Candidates come from a set of 14 crystals of space group Pc, and PBEsol calculations in GPAW give the effective hole mass of each in turn until one reaches 1.7 mₑ, within 0.1 mₑ.

Earlier calculations provide the following values of the band gap for the candidates.

```
candidate     band gap (eV)
Zn2Cd4Se3S3           0.785
Li2MgSnSe2S2          2.079
Li2ZnSnS4             2.187
Li2MnSnS4             0.883
AlGaInAs3             0.465
GeSeS                 1.716
Ga4As3P               0.785
Li2MgSnS4             2.475
AlGaCu2Te4            0.532
Na2AlGaTe4            1.703
ZrSnO4                3.051
Li2MgSnSe4            1.842
Li2MgSnSe3S           1.932
BaHg2Si2Se7           1.029
```

Earlier results for crystals of space group Pc show that those with a larger band gap mostly have a larger effective hole mass. This guides the choice of the next candidate. The search begins with Na2AlGaTe4. Its effective hole mass comes out at 0.4 mₑ. Too low, so we turn to Li2MgSnS4, whose band gap of 2.475 eV is larger. It gives 0.7 mₑ. This is too low, so the next candidate has a larger band gap: ZrSnO4, at 3.051 eV. It gives 2.3 mₑ. This concludes the search with no crystal found. The data collected so far, together with the rule that steers the search, require band gap between 2.475 eV and 3.051 eV for a crystal at 1.7 mₑ. None of the remaining candidates meets this condition. The closest case is that of ZrSnO4, at 2.3 mₑ, and the search stops after three runs.